I want to know at which biaxial strain in the (0001) plane the volume per atom of GaS (P6_3/mmc) reaches 22.067 Å³, within 0.050 Å³. I answer this with MACE-MPA-0+D3(BJ) calculations in MACE 0.3.16. The available runs cover -2.25, -1.5, -0.75 and 0 % and nothing in between.

Starting at -0.75 %, I obtain 21.750 Å³. At this point the value was too low, and it is known that stretching a crystal usually gives it more volume. Following that, I tried 0 %, which gave 22.087 Å³. That is within the tolerance, so I ended the search here after two runs.